**Finding a target gap between filled and empty levels among zirconium-doped crystals that contain oxygen**

Out of 12 zirconium-doped crystals that contain oxygen, we look for a crystal whose gap between filled and empty levels comes to 3.9 eV, allowing 0.1 eV. Its gap between filled and empty levels is computed candidate by candidate with PBEsol in Quantum ESPRESSO.

The distance to the site's neighbours of every candidate is already known from earlier calculations, as the following table shows.

```
candidate  crystal structure                                                              defect  mean distance to neighbours (Å)
Li2TaNbO6                 R3                                          Zr-doped, cell of 40 atoms                             2.08
Na2TiMoO6                 R3                                          Zr-doped, cell of 40 atoms                             2.03
LiNbO3                   R3c                                          Zr-doped, cell of 40 atoms                             2.08
SnO2                P4_2/mnm                                          Zr-doped, cell of 24 atoms                             2.09
NaScO2              I4_1/amd                                          Zr-doped, cell of 32 atoms                             2.15
Sr2HfTiO6               I4/m                                          Zr-doped, cell of 40 atoms                             2.06
HfTiO4                  C2/m                                          Zr-doped, cell of 36 atoms                             2.07
Ba2HfTiO6              Fm-3m                                          Zr-doped, cell of 40 atoms                             2.09
BaTiO3                   R3m  Zr-doped, +1% biaxial strain in the (0001) plane, cell of 35 atoms                             2.05
Sc2AlGaO6                 R3                                          Zr-doped, cell of 40 atoms                             2.12
HfTi2O6                   C2                                          Zr-doped, cell of 36 atoms                             1.95
BaTiB2O6                 R-3                                          Zr-doped, cell of 40 atoms                             2.07
```

The choice of candidates is guided by what earlier results show for zirconium-doped crystals that contain oxygen, namely that those with a larger distance to the site's neighbours mostly have a smaller gap between filled and empty levels.

We start with Zr-doped LiNbO3, for which the calculation gives 0.0 eV.

Since the value lies below the target, we turn to a crystal with a smaller distance to the site's neighbours, namely Zr-doped HfTi2O6 with 1.95 Å, and obtain 3.8 eV.

With that, the search is over, since this crystal matches the target within the tolerance after two runs.